Here we search 9 crystals with the wurtzite structure for one with a band gap of 0.92 eV, with a tolerance of 0.10 eV. Each step is a TPSS calculation in Quantum ESPRESSO 7.5 for a single candidate. The structures used here were relaxed beforehand with r2SCAN, another method.

Before starting, it helps to list what we already know: the mean atomic mass of every candidate.

| candidate | mean atomic mass (u) |
|---|---|
| LiF | 12.97 |
| CdS | 72.23 |
| NbN | 53.46 |
| BP | 20.89 |
| SiC | 20.05 |
| ZnO | 40.69 |
| MgO | 20.15 |
| PdO | 61.21 |
| CdO | 64.20 |

For crystals with the wurtzite structure, earlier results suggest that a higher mean atomic mass usually goes with a smaller band gap. This helps us decide which candidate to try.

Our first calculation is for NbN, with a result of 0.00 eV.

We are below the target, so we go to ZnO, whose mean atomic mass of 40.69 u is lower. This gives 0.92 eV.

This is within the tolerance of the target, so this crystal is the one we were looking for.